From a pool of 9 sheets that contain tellurium, one candidate at a time is calculated with PBE+D3 in PySCF, with the goal of finding an ionisation energy of 4.918 eV to within 0.030 eV. Prior to these calculations, all structures were relaxed using PBE+D3(BJ).

Previously computed values of the band gap are collected for all candidates in the following table.

\begin{tabular}{lrr}
\hline
candidate & form & band gap (eV) \\
\hline
Sb2Te2Se & single layer & 0.712 \\
GaInTe2 & single layer & 1.492 \\
Ga2TeSe & 2 layers & 0.999 \\
Bi2Te3 & single layer & 1.038 \\
InTe & single layer & 1.672 \\
BiSbTe3 & 2 layers & 0.489 \\
Sb4Te3Se3 & 2 layers & 0.284 \\
BiSbTeSe2 & single layer & 0.905 \\
Sb2Te3 & single layer & 0.727 \\
\hline
\end{tabular}

The choice of candidates is guided by the observation, from earlier results for sheets that contain tellurium, that a larger band gap tends to coincide with a higher ionisation energy.

1. For the first candidate, BiSbTeSe2, the calculated ionisation energy is 5.539 eV.
2. As this exceeds the target, a crystal with a smaller band gap is chosen next: Sb4Te3Se3, with 0.284 eV, which gives 4.629 eV.
3. Joining the two most recent results with a straight line indicates a band gap of roughly 0.481 eV. BiSbTe3, at 0.489 eV, is the closest remaining choice and returns 4.861 eV.
4. Since the result lies below the target, the next candidate should have a larger band gap. The choice is Sb2Te2Se (0.712 eV), giving 4.940 eV.

Agreement with 4.918 eV is achieved within the tolerance, identifying this crystal as the one sought.